We look for the strain along [1-100] under uniaxial stress at which the mean nearest-neighbour distance of InSe (R3m) reaches 2.6352 Å within 0.0010 Å, and answer this with HSE06+D3 calculations in VASP 6.6.1. Calculations are possible at -2, -1, 0, +1 and +2 % and at no intermediate or further settings.

Our first run uses +2 % and returns 2.6433 Å.

The value so far is too high. Since stretching a crystal usually moves its atoms apart, the next run moves to +1 %, which gives 2.6412 Å.

A straight line through the last two runs reaches the target at about −1.9 %. The nearest available setting is −2 %, and it gives 2.6265 Å.

A linear estimate from the last two runs places the target near −0.2 %. We run at 0 %, the closest setting available, and obtain 2.6398 Å.

From a linear estimate through the last two runs, the target lies at about −0.7 %. The closest setting we can use is −1 %, which gives 2.6327 Å.

No available setting meets the target. The neighbours −1 % and 0 % bracket 2.6352 Å, yet both miss it by more than the tolerance. −1 % comes closest, at 2.6327 Å, and linear interpolation places the target near −0.6 %.